The search seeks, among 14 point defects in crystals that contain nitrogen, one with a defect formation energy of -3.1 eV to within 0.5 eV, calculating each candidate in turn with LDA in CP2K 2026.2. Earlier calculations provide the outward shift of the neighbours for every candidate, as shown below.

```
candidate	crystal structure	defect	mean outward shift of neighbours (Å)
SiGe5N8	I-4	Si-on-Ge antisite (site 1 of 2), cell of 28 atoms	-0.081
Ti4CN3	Pm-3m	Ti vacancy (next to 2 C and 4 N), cell of 31 atoms	0.044
ZrSi2Ge2SnN8	Pm	Si-on-Ge antisite (site 2 of 2), cell of 28 atoms	-0.072
InAlN2	Pmn2_1	Al-on-In antisite, cell of 32 atoms	-0.207
Al3Ga3PN5	P3m1	Ga vacancy (site 1 of 3), cell of 35 atoms	0.321
Ti5CN4	C2/m	Ti vacancy (next to 6 N), cell of 29 atoms	0.078
BN	I-4m2	B-on-N antisite, −2% biaxial strain in the (001) plane, cell of 32 atoms	0.093
Al2Ga3InP3N3	P31m	Ga-on-Al antisite, cell of 36 atoms	0.051
Sc3AlN4	P-43m	Al-on-Sc antisite, cell of 32 atoms	-0.137
Ti2BrN2Cl	R3m	Ti vacancy (site 2 of 2), cell of 23 atoms	0.140
ScAlN2	R-3m	Al-on-Sc antisite, +2% biaxial strain in the (0001) plane, cell of 32 atoms	-0.064
Ge2SiN4	spinel	Si-on-Ge antisite, cell of 28 atoms	-0.060
SiGe3Sn2N8	R3m	Sn-on-Ge antisite, cell of 28 atoms	0.086
Si3Ge3N8	R-3m	Ge-on-Si antisite, cell of 28 atoms	0.055
```

In earlier results for point defects in crystals that contain nitrogen, those with a larger outward shift of the neighbours mostly showed a higher defect formation energy. Candidates are chosen with this in mind. For the Ti vacancy in Ti5CN4, the first candidate, the defect formation energy comes out as 4.4 eV. The value is too high. The Al-on-Sc antisite in Sc3AlN4 is calculated next, because its outward shift of the neighbours of -0.137 Å is smaller. The result is 0.8 eV. To lower the result, the Al-on-In antisite in InAlN2, with a smaller outward shift of the neighbours of -0.207 Å, is calculated next: -3.1 eV. It is thus the crystal sought, found after three runs.